# Screening crystals that contain arsenic for a target maximum zone-centre phonon frequency without LO shift

This memo reports a search among 13 crystals that contain arsenic for one with a maximum zone-centre phonon frequency without LO shift of 448.5 cm⁻¹, to within 20.0 cm⁻¹. Candidates are calculated one after another with MACE-MPA-0 using MACE.

For each candidate, the volume per atom is already known from earlier calculations:

| candidate | structure | volume per atom (Å³) |
|---|---|---|
| BaBiAsO6 | P312 | 16.2 |
| CsAsO2 | P6_3/mmc | 17.3 |
| Li5ZrAs2N | P4/mmm | 15.2 |
| Al8AsP7 | R3 | 19.6 |
| GaIn4Sb4As | Cm | 33.4 |
| K2Ca2AsP | P4mm | 31.9 |
| ScIr6AsP3 | P-6 | 15.1 |
| Ti4AlAsC2 | P-6m2 | 13.5 |
| Nb6SiAs | Pm-3 | 17.0 |
| Al4GaAs5 | Cm | 23.4 |
| TaAg2AsO6 | R-3 | 11.5 |
| GaInBiAs | Cm | 31.3 |
| AlGa4As5 | R3m | 23.6 |

For crystals that contain arsenic, earlier results link a larger volume per atom to a lower maximum zone-centre phonon frequency without LO shift in most cases. The choice of candidates follows that trend.

First up is Nb6SiAs, at 264.1 cm⁻¹. With the result too low, the search moves to TaAg2AsO6, whose volume per atom is 11.5 Å³, a smaller value. It yields 760.8 cm⁻¹. From the last two results, a linear estimate calls for a volume per atom of roughly 15.0 Å³. Next is ScIr6AsP3, with 15.1 Å³, returning 455.1 cm⁻¹. Target of 448.5 cm⁻¹ met. This crystal is the one the search was after.